On the strain along [1-100] under uniaxial stress required for a given volume per atom of MoSeS (P6_3mc)

At what strain along [1-100] under uniaxial stress does the volume per atom of MoSeS (P6_3mc) reach 18.590 Å³, to within 0.010 Å³? This question is addressed here by calculations with PET-OMat-S+D3(BJ) in UPET. The set of settings at which calculations were possible is limited to -0.8, 0, +0.8 and +1.6 %.

The first calculation, at 0 %, gives 18.501 Å³. The search has so far produced a value that is too low. As stretching a crystal usually gives it more volume, the next run is made at +1.6 %, which returns 18.666 Å³.

A straight line through the preceding two runs meets the target at approximately +0.86 %. Since +0.8 % is the nearest setting available, the calculation is made there, giving 18.584 Å³. Since this agrees with the target of 18.590 Å³ to within the tolerance, the search concludes after three runs.

The complete sequence of runs is given in the table that follows, beginning with the earliest.

| strain (%) | volume per atom (Å³) |
|---|---|
| 0 | 18.501 |
| 1.6 | 18.666 |
| 0.8 | 18.584 |